### Finding the strain along [0001] under uniaxial stress that gives AlB2AsP2 (P3m1) a target minimum direct gap

At which strain along [0001] under uniaxial stress does the minimum direct gap of AlB2AsP2 (P3m1) reach 1.48 eV, within 0.01 eV? We answer this with PBE calculations in Elk. Calculations can be done at -1.2, 0, +1.2 and +2.4 % only.

We start at +1.2 %. The result is 1.52 eV. The value is above the target. To find the direction, we run at 0 % and get 1.48 eV. The result meets the target of 1.48 eV within the tolerance. The search ends after two runs.